We had 9 films that contain sulfur and wanted one with a minimum direct gap of 0.771 eV, give or take 0.070 eV. Each candidate took its own PBEsol calculation in the unnamed code, one after the other.

Earlier calculations had already given us the mean nearest-neighbour distance of all the candidates. They are listed here.

| candidate | crystal structure | film | mean nearest-neighbour distance (Å) |
|---|---|---|---|
| PbSO3(010) | P2_1/m | 8.0 Å | 1.7357 |
| ZnBeS2(11-20) | R3m | 7.2 Å | 2.1060 |
| Ge3TeSeS(11-20) | P3m1 | 4.0 Å | 2.5278 |
| HgSO4(100) | Pmn2_1 | 13.1 Å | 1.6120 |
| ZnCd2Hg2S5(010) | Cm | 8.1 Å | 2.3962 |
| TiCdCu2S4(100) | I-42m | 8.2 Å | 2.2356 |
| Pb5TeSeS3(11-20) | R3m | 6.4 Å | 2.7147 |
| SrCu2SiS4(100) | I-42m | 12.3 Å | 2.2726 |
| In2CS(11-20) | P3m1 | 3.8 Å | 2.1951 |

Earlier work on films that contain sulfur had shown that a larger mean nearest-neighbour distance mostly meant a smaller minimum direct gap, so we chose accordingly.

The search began with In2CS(11-20), at 1.510 eV.

Since the result was above the target, we moved to a larger mean nearest-neighbour distance and took ZnCd2Hg2S5(010) (2.3962 Å), which gave 1.302 eV.

It was too high, so we went for a crystal with a larger mean nearest-neighbour distance. That was Ge3TeSeS(11-20), at 2.5278 Å, and it came out at 1.123 eV.

The value was too high. Next came Pb5TeSeS3(11-20), a crystal with a larger mean nearest-neighbour distance (2.7147 Å), and it gave 0.709 eV.

This was the crystal we wanted, so we stopped there.